## Finding the share of Ta replaced by Zr at which TaC (rock salt) reaches a target transverse speed of sound

We want the share of Ta replaced by Zr at which TaC (rock salt) has a transverse speed of sound of 4.26 km/s. A tolerance of 0.04 km/s is allowed. The runs use PBEsol in GPAW 26.7.0. The available settings are 25, 50, 75 and 100 %. No other values can be run.

At 100 %, the first run gives 5.05 km/s. The first run used the setting at one end of the range, and its value came out too high. Only settings on one side remain, so 75 % is next. It gives 4.74 km/s. The linear estimate from the last two runs is about 36 %. We take 25 %, the closest available setting. The result is 4.26 km/s. This meets the target of 4.26 km/s. The search took three runs.